## Biaxial strain in the (0001) plane required for a chosen volume per atom in Ni3Sn2S2 (R-3m)

At what biaxial strain in the (0001) plane does the volume per atom of Ni3Sn2S2 (R-3m) reach 15.98 Å³, within 0.02 Å³? We answer this with PBEsol calculations in the unnamed plane-wave code. The settings open to us are limited to -0.75, 0, +0.75 and +1.5 %.

Starting at 0 %, we obtain 15.81 Å³.

The current value is too low. As stretching a crystal usually gives it more volume, +0.75 % is the sensible next step, and it gives 15.97 Å³. That is within the tolerance of the target, so the search stops here.